## Which strain along [0001] under uniaxial stress puts the minimum direct gap of ZrSi3O8 (P3) where we want it

The question is at which strain along [0001] under uniaxial stress the minimum direct gap of ZrSi3O8 (P3) reaches 6.704 eV, within 0.009 eV. I answered it with HSE06@PBE calculations in GPAW. Before these calculations, the structures had been relaxed with a different method, r2SCAN. For this one, runs can be done at -0.8, 0, +0.8 and +1.6 % and nowhere in between.

The run at 0 % is the starting point, and it yields 6.833 eV. Too high, but a single run doesn't show the trend. A second run at −0.8 % gives 6.888 eV.

A linear estimate from the last two runs says about +1.88 %. So the next run is at +1.6 %, the nearest available, giving 6.702 eV. That meets the target within the tolerance, and the search ends here.